My aim was a crystal with a minimum direct gap of 2.76 eV, within 0.10 eV, chosen from 13 crystals of three elements. I calculated each candidate's minimum direct gap in turn with vdW-DF-cx in SIESTA.

Each candidate's mean atomic mass was available before the search:

| candidate | structure | mean atomic mass (u) |
|---|---|---|
| K2BrCl | R-3m | 48.4 |
| SrGa2Se4 | Cccm | 77.6 |
| GeSnO2 | Cm | 55.8 |
| ZrHfO4 | P-4m2 | 55.6 |
| ZrMo2O8 | C2/c | 37.4 |
| In2H2C | I-4m2 | 48.7 |
| In2Ge2O7 | C2/m | 44.3 |
| ZrHfSe4 | C2/m | 97.6 |
| Rb2TiCl6 | Fm-3m | 47.9 |
| AlIn3P4 | Cm | 61.9 |
| CdSiAs2 | I-42d | 72.6 |
| Li5TaO5 | C2/m | 26.9 |
| Hg2Pb3Se5 | C2/m | 141.8 |

For crystals of three elements, earlier results show a clear tendency: a higher mean atomic mass mostly comes with a smaller minimum direct gap. I let this guide the choice.

The first candidate is Li5TaO5, and its minimum direct gap comes out as 3.83 eV. The value is too high, so the next candidate has a higher mean atomic mass: In2H2C, at 48.7 u, giving 1.07 eV. Fitting a straight line to the last two results suggests a mean atomic mass of about 35.4 u. The nearest remaining candidate, ZrMo2O8 with 37.4 u, gives 2.82 eV. This is the crystal I was looking for, and the search ends after three runs.